We want to find the biaxial strain in the (001) plane at which GaAs (zinc blende) has a volume per atom of 23.895 Å³, within 0.030 Å³. The runs are done with GFN1-xTB, using tblite. We should keep in mind that runs can only be made at the following settings: -2.4, -1.6, -0.8 and 0 %.

The first calculation is done at −1.6 %. It gives 23.690 Å³. The value so far is too low. Since stretching a crystal usually gives it more volume, the next setting should lie on the side this indicates, and so we take −0.8 %, which gives 23.894 Å³. That meets the tolerance, and we can stop after two runs.